PbSe (rock salt): setting the linear thermal expansion coefficient at 300 K by way of the pressure

For PbSe (rock salt), where does the linear thermal expansion coefficient at 300 K hit 11.76 ×10⁻⁶/K, to within 0.40 ×10⁻⁶/K, as we vary the pressure? We find out with PBEsol in VASP 6.6.1. Now, runs can be done at 0, 2, 4 and 6 GPa, but not at any other setting.

The first run is at 2 GPa, and it comes out at 14.17 ×10⁻⁶/K. Too high, but one run alone doesn't show the direction, so we try 6 GPa next and get 9.74 ×10⁻⁶/K. A straight line through the last two runs reaches the target at about 4.2 GPa. The nearest setting we can use is 4 GPa, and it gives 11.48 ×10⁻⁶/K. That result is within the tolerance, and the search ends.